Which of 14 crystals of space group P4/mmm has an elastic constant C12 of 46 GPa, within 5 GPa? We calculate the elastic constant C12 one candidate at a time with SevenNet-0 in SevenNet. From earlier calculations we already know the volume per atom of every candidate. The table collects these values.

| candidate | volume per atom (Å³) |
|---|---|
| Ba3TaSn2O9 | 14.8 |
| PrLuSn6 | 26.7 |
| TaCo2Rh | 13.1 |
| Al2Pt8Te | 16.7 |
| KYHf2O6 | 13.7 |
| NaInSe | 33.1 |
| CoCuW2 | 13.9 |
| NaLaZr2O6 | 14.4 |
| SnPb3Se4 | 29.5 |
| TiAl | 16.2 |
| CoRuSi4 | 13.9 |
| SrCaGe2O6 | 11.2 |
| BaSrGe2O6 | 12.1 |
| Ba3Zr2TaO9 | 15.0 |

Earlier results on crystals of space group P4/mmm guide the search. In that group, crystals whose volume per atom is larger mostly have a lower elastic constant C12.

Ba3TaSn2O9 comes first. Its elastic constant C12 is 69 GPa.

That is too high, so we take a crystal with a larger volume per atom: Al2Pt8Te, with 16.7 Å³. It gives 145 GPa.

With Al2Pt8Te, the value moves the wrong way, which shows that the volume per atom is not the only factor. We keep searching. Since the value is too high, we choose SnPb3Se4, with a larger volume per atom of 29.5 Å³, and obtain 46 GPa.

That matches the target 46 GPa within the tolerance, and the search stops at this crystal after three runs.